Target effective electron mass within crystals that contain phosphorus

Goal: find which of 10 crystals that contain phosphorus has an effective electron mass of 0.18 mₑ, within 0.03 mₑ. We calculate the effective electron mass one candidate at a time with RPBE in GPAW. All geometries had been relaxed with PBEsol before this step.

For a start, here is the band gap of each candidate from earlier calculations.

```
candidate      structure  band gap (eV)
Al3GaIn4P8          P3m1            1.5
YPS4                 I-4            1.6
InPS4                I-4            2.5
ScGaP2              P3m1            1.1
AlGa2P2N            Imm2            0.5
AlGa2In3As3P3         Cm            0.4
B2PN                P3m1            0.3
Ga2InAsP2           P3m1            0.9
Al2GaIn3As3P3         Cm            0.7
LaPS4                I-4            1.6
```

Earlier work on crystals that contain phosphorus suggests a rule of thumb: where the band gap is larger, the effective electron mass is mostly larger too. We follow it here.

First candidate: Al2GaIn3As3P3, with an effective electron mass of 0.09 mₑ.

That falls short. Trying a larger band gap with Ga2InAsP2 (0.9 eV) gives 0.07 mₑ.

Not what the rule of thumb predicted: Ga2InAsP2 is further off. Band gap isn't everything here. On to the next. Since the result falls short, the next pick has a larger band gap: Al3GaIn4P8 at 1.5 eV, yielding 0.20 mₑ.

So this crystal is the one the search was after. Done after three runs.